The goal is an elastic constant C13 of 69.25 GPa, within 2.00 GPa, among 9 crystals that contain yttrium. Each candidate is calculated in turn, using SevenNet-l3i5 in SevenNet 0.13.0. Known values of the mean nearest-neighbour distance, taken from earlier calculations, are given for all candidates in the table.

| candidate | structure | mean nearest-neighbour distance (Å) |
|---|---|---|
| NaYSn2O6 | P4/mmm | 2.178 |
| NaYGe2O6 | P4/mmm | 2.026 |
| LaYMn2O6 | P-3m1 | 2.032 |
| Y2Hf2InN5 | R-3m | 2.342 |
| Y2ScAlN4 | I4/mmm | 2.246 |
| YScInN3 | P3m1 | 2.345 |
| NaYSi2O6 | P4/mmm | 1.928 |
| Y2ZnPt | P4/mmm | 3.056 |
| NaYPb2O6 | P4/mmm | 2.276 |

For crystals that contain yttrium, earlier results mostly pair a larger mean nearest-neighbour distance with a lower elastic constant C13. Candidates are picked with this in mind. We start with NaYGe2O6, which gives 123.69 GPa. The value lies above the target. Next is YScInN3, whose mean nearest-neighbour distance of 2.345 Å is larger, and it gives 106.38 GPa. The linear estimate from the last two results is a mean nearest-neighbour distance of about 3.029 Å. Y2ZnPt, with 3.056 Å, is nearest among those left and gives 68.43 GPa. Here the search ends, since this is the crystal that was looked for.